For Ba2Hf2SO5 (Pmmm), the pressure is sought at which the band gap equals 2.141 eV to within 0.004 eV. The calculations use PBE in VASP. The runs are restricted to the settings 0, 3, 6, 9 and 12 GPa. Intermediate values cannot be computed.

The first run, at 3 GPa, gives 2.207 eV. The value is too high, but a single run does not indicate the direction. A second run at 6 GPa gives 2.185 eV. Drawing a straight line through the last two results places the target at about 12.0 GPa. The run is made at 12 GPa, the nearest setting, and gives 2.143 eV. The target is 2.141 eV, and this result falls within the tolerance. The search ends after three runs.